This section seeks the biaxial strain in the (100) plane that brings the band gap of TaAlO4 (Cmmm) to 3.86 eV, within 0.01 eV. The calculations are done with HSE06@PBE in GPAW. The crystal structures had been relaxed beforehand with PBE. Only the settings -1, 0, +1 and +2 % were available for the runs.

With 0 % as the first setting, the result is 3.74 eV. One run does not reveal in which direction a higher value lies, so a second run is made at -1 %. The result is 3.68 eV. According to a linear estimate from the last two runs, the target lies near +2.0 %. The closest available setting, +2 %, gives 3.86 eV. With this value inside the tolerance, the search is complete after three runs.

The complete set of runs, arranged in the order in which they were made, is given in the table that follows.

| strain (%) | band gap (eV) |
|---|---|
| 0 | 3.74 |
| -1 | 3.68 |
| 2 | 3.86 |